Goal: find the share of Si replaced by Pb that gives Si3Sn (R3m) a lattice parameter a of 8.552 Å, to within 0.060 Å. Method: PBE in VASP 6.6.1. Runs are possible only at 0, 16.7, 50, 83.3 and 100 %.

The first run is at 0 %. It gives 7.050 Å.

As the first run was made at an end of the range and fell short, there is just one direction left to explore. Trying 16.7 % gives 7.327 Å.

A straight line through the last two runs reaches the target at about 91 %. The nearest available setting is 83.3 %. It gives 8.362 Å.

From the last two runs, a linear estimate gives about 96 %. The closest setting we can use is 100 %. This gives 8.524 Å.

The tolerance is met, and no further run is needed.

Table of runs, in the order made:

\begin{tabular}{lr}
\hline
share replaced (\%) & a (Å) \\
\hline
0 & 7.050 \\
16.7 & 7.327 \\
83.3 & 8.362 \\
100 & 8.524 \\
\hline
\end{tabular}